**Screening crystals that contain sulfur by Young's modulus**

The target was a Young's modulus of 69 GPa, within 1 GPa, among 14 crystals that contain sulfur. Calculations used PET-OMat-S+D3(BJ) in UPET, one candidate at a time.

Values of volume per atom for all candidates were available from earlier calculations and are tabulated below.

```
candidate             volume per atom (Å³)
MgZn2Cd3S6 (P3m1)                   22.713
BiSb3Te3S3 (R3m)                    28.220
ZnCdAs2S6 (C2)                      21.697
ZrSeS (P-3m1)                       23.081
As2Te2S (R-3m)                      24.800
VSn4S10 (C2/m)                      21.540
HfPtS4 (C2/m)                       20.042
ZrSiS4 (P2/m)                       19.957
WMoSe3S (Cm)                        19.307
In8Te4Se3S (P3m1)                   31.780
Al8Se5S3 (Cm)                       23.418
HfSeS (Cm)                          23.027
MgCd6Hg5Te6S6 (P31m)                29.833
In8Se5S3 (Pm)                       28.323
```

The choice of candidates followed a trend seen in earlier results for crystals that contain sulfur: where the volume per atom was larger, the Young's modulus was mostly lower. The first candidate was ZnCdAs2S6, with a calculated Young's modulus of 44 GPa. Since the value fell short of the target, WMoSe3S was chosen for its smaller volume per atom of 19.307 Å³. Its result was 89 GPa. A straight line through the last two results put the target at a volume per atom of about 20.369 Å³. Of the remaining candidates, HfPtS4 came nearest (20.042 Å³) and gave 69 GPa. This was the crystal sought, and the search for 69 GPa ended after three runs.